You want to know what pressure brings the density of BaZrN2 (P4/nmm) to 6.376 g/cm³, give or take 0.040 g/cm³. I find out with PBEsol in VASP 6.6.1. The available runs cover 0, 4, 8, 12 and 16 GPa, with nothing in between.

The first run, at 12 GPa, gives 6.558 g/cm³.

So far the value comes out too high. I choose 8 GPa next because pressure raises the density, and it gives 6.382 g/cm³.

This lies within the tolerance, so I stop the search.